WMoTeS3 (P3m1): biaxial strain in the (0001) plane required for a target volume per atom

At what biaxial strain in the (0001) plane does the volume per atom of WMoTeS3 (P3m1) come to 18.36 Å³, within 0.07 Å³? This is settled by calculations with PBE+D3(BJ) in VASP 6.6.1. Calculations are available only at -4.5, -3, -1.5 and 0 %.

A first calculation at 0 % gives 18.82 Å³. Since stretching a crystal usually gives it more volume and the present value is too high, -1.5 % is the natural next setting. It yields 18.35 Å³. This falls within the tolerance, which concludes the search.